### Search for a target band gap among crystals of three elements

This section searches 10 crystals of three elements for a crystal with a band gap of 1.679 eV, allowing a deviation of 0.070 eV. Calculations with r2SCAN in the unnamed plane-wave code are carried out for one candidate after another.

Values of the formation energy for the candidates are known from earlier calculations and are collected below.

| candidate | formation energy (eV/atom) |
|---|---|
| TaCo2Mo (Cmmm) | 0.0956 |
| GaB5As6 (Cm) | -0.0366 |
| HfTi3O8 (I4/mmm) | -3.1890 |
| Sc3HfN4 (Pm-3m) | -2.1937 |
| MnZnW (Ama2) | 0.3157 |
| Sc2GaN3 (Cmc2_1) | -1.4833 |
| La2NiSe4 (I4/mmm) | -1.6780 |
| Si9GeSn2 (P31m) | 0.1085 |
| TaPO5 (P4/nmm) | -2.7912 |
| TaCo6W (P-6m2) | 0.0181 |

Among crystals of three elements, a higher formation energy has mostly gone with a smaller band gap in earlier results, and the search makes use of this.

1. Starting with TaCo6W, the search obtains a band gap of 0.000 eV.
2. This is too low, so the next candidate should have a lower formation energy: Sc2GaN3, with -1.4833 eV/atom. It gives 1.417 eV.
3. From the last two results, a linear estimate puts the target at a formation energy of about -1.7609 eV/atom. The best match among the remaining candidates is La2NiSe4, with -1.6780 eV/atom. It gives 0.297 eV.
4. The value for La2NiSe4 runs against the expected trend and lies further from the target. Other factors besides the formation energy play a part, and the search continues. Since the result is below the target, a crystal with a lower formation energy is chosen next. This is HfTi3O8, whose formation energy is -3.1890 eV/atom, and its result is 1.667 eV.

This crystal meets the target of 1.679 eV within the tolerance, and the search ends after four runs.